### Matching a wanted mean nearest-neighbour distance within crystals that contain silver

Target: a mean nearest-neighbour distance of 2.667 Å, with a tolerance of 0.010 Å, from a pool of 12 crystals that contain silver. We calculate candidates one by one with PET-OMat-S in UPET 0.3.1. For all candidates the mean atomic mass is known in advance:

```
candidate	mean atomic mass (u)
LiAg (R-3m)	57.4
AgAu (CsCl type)	152.4
GaAg3Au3Sb (R3m)	138.3
CdCuAg (Cmcm)	94.6
Ti2Ag (I4/mmm)	67.9
YAgO3 (P6_3cm)	49.0
TiAgRu2 (I-4m2)	89.5
In6CoCu2Ag3 (P2/m)	99.9
Al4CuAg (Cmmm)	46.6
NiAgAsI (R3m)	92.1
AgPtMo2 (Pmm2)	123.7
Ga3Ag2 (P-3m1)	85.0
```

Earlier results for crystals that contain silver show that those with a higher mean atomic mass mostly have a larger mean nearest-neighbour distance. We use this to choose the next candidate.

The first candidate is AgPtMo2, and its mean nearest-neighbour distance comes out as 2.745 Å. Above the target, so a lower mean atomic mass is next: In6CoCu2Ag3 with 99.9 u. Result: 2.731 Å. Too high, which points to a lower mean atomic mass. TiAgRu2, at 89.5 u, gives 2.744 Å. TiAgRu2 went the wrong way despite its mean atomic mass. So mean atomic mass alone does not decide it, and the search goes on. Since that is too high, we choose Ga3Ag2, with a lower mean atomic mass of 85.0 u, and obtain 2.673 Å. That matches the target 2.667 Å within the tolerance, so this is the crystal we wanted.